The strain along [0001] under uniaxial stress is to be found at which Zr (hcp) has a volume per atom of 22.420 Å³, within 0.005 Å³. Calculations are done with PET-OMAD-S in UPET. Runs are restricted to the settings -0.5, 0, +0.5 and +1 %.

The first run is made at 0 %. Result: 22.458 Å³.
The value so far is too high. Since stretching a crystal usually gives it more volume, -0.5 % was run next. It gave 22.419 Å³.
The target of 22.420 Å³ is met within the tolerance. The search is complete after two runs.
Interpolation between runs puts exactly 22.420 Å³ at about -0.487 %.